The question addressed here is the strain along [0001] under uniaxial stress needed for the volume per atom of TaNbVC2 (R3m) to reach 12.09 Å³ within 0.01 Å³. It is answered by PBE calculations run in VASP. Calculations are available only at 0, +0.75, +1.5 and +2.25 %.

The initial run is made at +2.25 % and gives 12.17 Å³. So far the value is too high. It is known that stretching a crystal usually gives it more volume. The next run accordingly used +1.5 % and obtained 12.13 Å³. A linear estimate from the last two runs places the target near +0.75 %. The closest setting that can be used is +0.75 %, and it yields 12.09 Å³. The result is close enough to 12.09 Å³ to lie within the tolerance, so the search stops here.